Goal: among 10 crystals of space group P-3m1, find one with an effective electron mass of 0.608 mₑ (tolerance 0.020 mₑ). Each candidate is calculated separately in VASP 6.6.1 at the AM05 level.

From previous calculations, the band gap of each candidate is listed below.

| candidate | band gap (eV) |
|---|---|
| Sc3C2Cl | 0.394 |
| BaSrCa2Nb2O9 | 3.091 |
| GaInCu2O4 | 0.494 |
| ScGaCu2O4 | 1.084 |
| Ba2SrCaNb2O9 | 2.890 |
| SrCa3Nb2O9 | 3.011 |
| AlGaCu2O4 | 1.405 |
| ScAlCu2O4 | 1.919 |
| Cs2PtC2 | 1.155 |
| AlInCu2O4 | 0.724 |

Among crystals of space group P-3m1, a larger band gap mostly goes with a larger effective electron mass, according to earlier results. The choice follows this. The first calculation, for AlGaCu2O4, gives 0.545 mₑ. The result lies below the target. The next candidate therefore has a larger band gap: ScAlCu2O4, at 1.919 eV, which gives 0.603 mₑ. That matches. Search done after two runs.